The question is which of 15 nickel-doped crystals has a maximum gap near the Fermi level of 0.916 eV, within 0.100 eV. The maximum gap near the Fermi level is calculated one candidate at a time with HSE06 in the unnamed code. Earlier calculations give the change in volume per atom for every candidate. The following table lists them.

| candidate | crystal structure | defect | change in volume (%) |
|---|---|---|---|
| CuInS2 | I-42d | Ni-doped, cell of 40 atoms | -2.0 |
| PbTe | rock salt | Ni-doped, cell of 32 atoms | -1.0 |
| GaN | zinc blende | Ni-doped, cell of 32 atoms | -0.2 |
| GeO2 | P4_12_12 | Ni-doped, cell of 24 atoms | 0.2 |
| BaSi2 | Pnma | Ni-doped, cell of 24 atoms | -1.2 |
| PbSe | rock salt | Ni-doped, cell of 32 atoms | -0.4 |
| MgAl2O4 | Cmcm | Ni-doped, cell of 70 atoms | 0.2 |
| Ga2O3 | C2/m | Ni-doped, cell of 30 atoms | -0.1 |
| AlN | wurtzite | Ni-doped, cell of 72 atoms | 0.2 |
| Ge | P4_32_12 | Ni-doped, cell of 48 atoms | -0.6 |
| La3Au3Bi4 | I-43d | Ni-doped, cell of 40 atoms | -0.9 |
| BN | wurtzite | Ni-doped, cell of 72 atoms | 2.1 |
| Cu3AsS4 | Pmn2_1 | Ni-doped, cell of 32 atoms | -1.0 |
| SiN2 | Pa-3 | Ni-doped, cell of 48 atoms | 0.2 |
| Cu2ZnSnS4 | I-4 | Ni-doped, cell of 32 atoms | -0.8 |

Among nickel-doped crystals, a larger change in volume per atom mostly goes with a larger maximum gap near the Fermi level. The search uses this rule to choose the next candidate.

First, Ni-doped La3Au3Bi4 is calculated. The result is 0.611 eV. The value is below the target. The next candidate needs a larger change in volume per atom. Ni-doped Cu2ZnSnS4 has -0.8 % and gives 0.722 eV. The result falls short of the target. So we choose Ni-doped Ge, whose change in volume per atom is larger at -0.6 %. Its result is 0.307 eV. The result for Ni-doped Ge runs against the rule. Clearly change in volume per atom is not the only factor. Since the result is too low, I moved to Ni-doped Ga2O3, whose change in volume per atom is larger at -0.1 %, and this gives 3.042 eV. A straight line through the last two results puts the target at a change in volume per atom of about -0.5 %. Of the crystals left, Ni-doped PbSe comes nearest with -0.4 %, and it gives 0.849 eV. This is the crystal that was looked for. No further candidates need to be checked.